Search for SiC (P-6m2): at what biaxial strain in the (0001) plane is the phonon-limited hole mobility at 300 K in the strained plane equal to 67 cm²/(V s), within 1 cm²/(V s)? Each run is a rev-vdW-DF2 calculation in Quantum ESPRESSO. Mobilities combine HSE06 bands (VASP) with GGA electron–phonon couplings (Quantum ESPRESSO). Runs are available only at -1.5, -1, -0.5 and 0 %.

The first run is at -1 %. It gives 72 cm²/(V s). This is above the target. To find the direction, a second run is made at -0.5 %. It gives 76 cm²/(V s). A straight line through the two latest runs meets the target at about -1.62 %. At -1.5 %, the nearest setting, the run gives 68 cm²/(V s). That is close enough to 67 cm²/(V s). Search done after three runs.